# Finding the biaxial strain in the (001) plane at which ScFeRh (Imma) reaches a target maximum atomic spin moment

To find the biaxial strain in the (001) plane that brings the maximum atomic spin moment of ScFeRh (Imma) to 2.24 μB (tolerance 0.01 μB), we ran a series of PBE calculations in GPAW. Within this study, runs can be made at -3, -1.5, 0, +1.5 and +3 % and at no other setting.

A first calculation at 0 % results in 2.17 μB. To establish a direction after this too-low value, we calculated at −1.5 %, obtaining 2.11 μB.

From a straight line through the two most recent points, the target lies at roughly +1.8 %. At +1.5 %, the closest setting available, we obtain 2.24 μB. Since this result is within the tolerance, no further runs were needed. In total, the search took three runs.